# Which of the crystals that contain lutetium has the formation energy we want?

Calculations with PBE+D3(BJ) in GPAW are made one candidate at a time, to find which of 10 crystals that contain lutetium has a formation energy of −2.34 eV/atom, within 0.09 eV/atom. The table below lists the mean nearest-neighbour distance of each candidate, taken from earlier calculations.

| candidate | structure | mean nearest-neighbour distance (Å) |
|---|---|---|
| LuScCl6 | R3 | 2.5048 |
| LuTlCu2 | Heusler | 2.8215 |
| LaLuO3 | P3m1 | 2.2846 |
| LuInCu2 | Heusler | 2.7994 |
| LuVAs2Cl2 | Pm | 2.4571 |
| LuBiO3 | P3m1 | 2.2979 |
| LuGaAsP | Pmm2 | 2.4977 |
| LiLuCu2 | Heusler | 2.7567 |
| LuTlPI | R3m | 2.8594 |
| LuNbSe6 | Pm | 2.5950 |

For crystals that contain lutetium, earlier calculations suggest that the formation energy is mostly higher when the mean nearest-neighbour distance is larger. The choice of candidates follows that trend.

To begin, LuVAs2Cl2 is calculated. Its formation energy is −0.86 eV/atom.

Since the value is above the target, LaLuO3 follows, its mean nearest-neighbour distance of 2.2846 Å being smaller. It returns −3.45 eV/atom.

A straight line through the last two results puts the target at a mean nearest-neighbour distance of about 2.3585 Å. Of the candidates left, LuBiO3 comes nearest (2.2979 Å), and it gives −2.32 eV/atom.

This is the crystal the search was looking for, found after three runs.